Finding the biaxial strain in the (001) plane that gives Zr2Si (I4/mcm) a chosen mean nearest-neighbour distance

We look for the biaxial strain in the (001) plane at which the mean nearest-neighbour distance of Zr2Si (I4/mcm) reaches 2.794 Å, within 0.002 Å, using PET-MAD-S 1.6 in UPET 0.3.1. The available settings are 0, +1.5, +3 and +4.5 %, and runs are limited to these.

Starting at 0 %, the calculation yields 2.774 Å.
Next comes +1.5 %, chosen because stretching a crystal usually moves its atoms apart and the value so far is too low. This run gives 2.784 Å.
Linearly, the last two runs point to about +3.0 %. Running at +3 %, the nearest available, yields 2.795 Å.
The target of 2.794 Å is thus met within the tolerance after three runs.